The band gap of AlGaIn2S6 (R3) as a function of pressure

To pin down the pressure at which AlGaIn2S6 (R3) had a band gap of 1.748 eV, within 0.020 eV, a series of HSE06@PBE runs was made in GPAW 26.7.0. The calculations started from structures that had already been relaxed with PBE. Only a fixed set of settings was available for the simulations: 0, 1, 2 and 4 GPa.

The first run, at 1 GPa, gave 1.656 eV. The value was below the target, but one run gave no direction, so the next was made at 4 GPa, giving 1.945 eV. A straight line through the last two runs reached the target at about 2.0 GPa. The nearest available setting was 2 GPa, which gave 1.756 eV. That settled it. The result lay within the tolerance, and three runs had been enough.